Finding the pressure at which ScPdSb (half-Heusler) reaches a target isotopically pure lattice thermal conductivity at 300 K

This section determines which pressure brings the isotopically pure lattice thermal conductivity at 300 K of ScPdSb (half-Heusler) to 15.2 W/(m K) within 0.2 W/(m K), using PET-OMAD-S in UPET. Calculations are available only at 0, 1.5, 3 and 6 GPa.

The initial run is made at 0 GPa and gives 12.8 W/(m K).

A value that is too low at the extreme setting of the range leaves only one direction open. The search continued with 1.5 GPa and obtained 13.9 W/(m K).

A straight line through the previous two results crosses the target at about 3.3 GPa. Taking the nearest available setting, 3 GPa, yields 15.1 W/(m K).

This satisfies the tolerance around the target 15.2 W/(m K), and the search concludes after three runs.

For reference, the runs described above are listed below in the sequence in which they were made.

\begin{tabular}{lr}
\hline
pressure (GPa) & lattice thermal conductivity at 300 K, single isotopes (W/(m K)) \\
\hline
0 & 12.8 \\
1.5 & 13.9 \\
3 & 15.1 \\
\hline
\end{tabular}